The question is at which thickness of a film with (11-20) faces the mean nearest-neighbour distance of VMoN2 (P-6m2) reaches 1.996 Å, to within 0.001 Å. We answer it by calculation with r2SCAN in the unnamed code. The calculations are limited to a fixed set of settings, namely 4.2, 5.6, 7 and 8.4 Å, and no values in between are available.

The first calculation is done at 8.4 Å. It gives 2.032 Å.
With the first run at one end of the range and its value too high, there is only one direction left to search. 7 Å comes next and yields 2.025 Å.
Since the change went the right way but not far enough, the next run is at 5.6 Å. It gives 1.996 Å.
With this the target of 1.996 Å is reached within the tolerance, and the search ends after three runs.